This search goes through 16 films with (100) faces that contain phosphorus looking for an ionisation energy of 4.96 eV within 0.06 eV. The ionisation energy of each candidate comes from a separate PBE calculation in GPAW 26.7.0. The table below lists the band gap of each candidate, taken from earlier calculations.

```
candidate        crystal structure                    film  band gap (eV)
Li3PSe4(100)                 I-42m                  14.9 Å           1.34
Al3AsP2(100)                 I-4m2                   7.9 Å           1.26
LiBeP(100)                  P4/nmm                   7.2 Å           1.58
In5SbAs2P2(100)               Imm2                   4.4 Å           1.53
Al2InP3(100)                Cmc2_1                  17.9 Å           1.70
Al3B2P5(100)                  Imm2                   3.6 Å           1.44
Al2Ga3AsP4(100)               Imm2                   7.9 Å           1.38
AlGa2As2P(100)                Imm2                   6.0 Å           0.41
BaZnPF(100)                 P4/nmm                   4.2 Å           1.22
Al5P4N(100)                   Imm2                   3.7 Å           2.14
Li3PS4(100)                  I-42m                   8.4 Å           1.89
In5As2P3(100)                 Imm2                   4.3 Å           1.71
BaFe2P2O8(100)                 P-1                   4.0 Å           0.86
Ga4SbAsP2(100)                   –  8 Å, Sb at the surface           1.46
Al5AsP4(100)                   I-4                  13.2 Å           0.48
GaIn2As2P(100)                Imm2                   6.3 Å           0.56
```

Among films with (100) faces that contain phosphorus, a larger band gap has mostly gone with a higher ionisation energy in earlier results, and the search uses this to choose candidates. To begin, we calculate Al3AsP2(100) and obtain 5.56 eV. The result is above the target. Next is GaIn2As2P(100), whose band gap is smaller at 0.56 eV, and it comes out at 4.92 eV. Since the value is within the tolerance, this is the crystal the search was meant to find.